BAs (zinc blende): pressure needed for a given mean nearest-neighbour distance

Looking for the pressure that gives BAs (zinc blende) a mean nearest-neighbour distance of 2.0404 Å (within 0.0040 Å). Using r2SCAN in GPAW. Settings are limited to 0, 2.5, 5 and 10 GPa. Other values cannot be run.

Started at 0 GPa. Result: 2.0719 Å. 5 GPa is next, because pressure usually brings the atoms closer together and the value so far is too high. It gives 2.0495 Å.

Step helped, but too small. Continued to 10 GPa. Value: 2.0299 Å. 5 GPa and 10 GPa are neighbours, and the target of 2.0404 Å falls between their results. Neither is close enough. The search ends without a match. Best is 5 GPa, at 2.0495 Å. Linear interpolation gives about 7.3 GPa for the target.